Take Cs2PtI6 (Fm-3m). Which biaxial strain in the (001) plane gives it a minimum direct gap of 0.526 eV, to within 0.002 eV? We'll find out by running WC in GPAW. Structures first, then these numbers. The structures were relaxed with r2SCAN. Runs are possible at -2.4, -1.2, 0, +1.2 and +2.4 %. That's the full list.

We start at +1.2 %. That gives 0.531 eV. The value is too high. To see which way it moves, we need a second run. At +2.4 % it's 0.533 eV. Wrong direction. We turn around and try -1.2 %. Result: 0.436 eV. Between -1.2 % and +1.2 % the value crosses the target. So 0 % is next. It comes out at 0.526 eV. That is inside the tolerance. We end the search after four runs.